# Locating the share of Ni replaced by Co at which Al7Ni5Pt2 (P2/m) attains a prescribed transverse speed of sound

The question here is at which share of Ni replaced by Co the transverse speed of sound of Al7Ni5Pt2 (P2/m) reaches 2.22 km/s, within 0.03 km/s, and calculations with SevenNet-l3i5 in SevenNet are used to answer it. The calculations, however, can be carried out only at the settings 0, 60, 80 and 100 %, and the answer must therefore be sought among these values.

A first calculation at 0 % yields 1.93 km/s.

Since the first run used a boundary setting and fell short of the target, there was no choice about the direction in which to proceed. The following run, with 60 %, gave 2.21 km/s.

That is close enough to 2.22 km/s, so no further run is needed.